Number of layers needed for a given work function in NbSe2 (P6_3/mmc)

This entry records a search for the number of layers at which NbSe2 (P6_3/mmc) attains a work function of 5.741 eV to within 0.003 eV, using r2SCAN in GPAW. Atomic positions and cells were taken from a prior relaxation with PBE+D3(BJ). For this question the available runs cover 1, 2, 3 and 4 layers only.

The first run, at 1 layer, gives 5.646 eV. The opening run sat at the end of the available range and fell short of the target. Only one direction is left to try, so 2 layers follows, with a result of 5.713 eV. The direction is right but the distance too short. At 3 layers, further along, the value comes out at 5.731 eV. Since the target has not yet been reached, the search continues in the same direction to 4 layers, where the result is 5.739 eV. This result lies within the tolerance, and the search ends.